# Selection of a crystal from crystals that contain phosphorus by its elastic constant C44

The question is which of 10 crystals that contain phosphorus has an elastic constant C44 of 27.5 GPa, within 4.0 GPa. The elastic constant C44 is calculated for one candidate at a time with AM05 in SIESTA 5.4.2.

Earlier calculations provide mean nearest-neighbour distance for all candidates, as summarised below.

| candidate | structure | mean nearest-neighbour distance (Å) |
|---|---|---|
| AlB3P4 | P-43m | 2.06 |
| GaBP2 | P-4m2 | 2.11 |
| Al4AsP3 | P-4m2 | 2.39 |
| CsK2P | Heusler | 3.52 |
| GaP | zinc blende | 2.37 |
| CsMg4As2P | P4/mmm | 2.80 |
| InP | wurtzite | 2.56 |
| Ga2SbP | P-4m2 | 2.48 |
| Rb2Au6P2IBr | P3m1 | 2.61 |
| Al2SbP | P-4m2 | 2.49 |

Previous results on crystals that contain phosphorus were used as a guide. For these, a larger mean nearest-neighbour distance has mostly been accompanied by a lower elastic constant C44.

A first calculation for AlB3P4 yields 119.1 GPa.

As the result is above the target, CsMg4As2P was chosen next for its larger mean nearest-neighbour distance (2.80 Å). This gives 13.3 GPa.

A linear estimate from the last two results places the target near a mean nearest-neighbour distance of 2.70 Å. The closest remaining candidate is Rb2Au6P2IBr, at 2.61 Å, which gives 11.0 GPa.

Contrary to the rule of thumb, Rb2Au6P2IBr moved the result away from the target. Mean nearest-neighbour distance alone does not decide the outcome, and the search goes on. To bring the result up, Al4AsP3 was tried, having a smaller mean nearest-neighbour distance of 2.39 Å. It gives 57.4 GPa.

From a straight line through the two most recent results, a mean nearest-neighbour distance of about 2.53 Å is expected to meet the target. InP, with 2.56 Å, is nearest among those left and yields 26.9 GPa.

This is therefore the crystal that was being looked for, with the target of 27.5 GPa met within tolerance.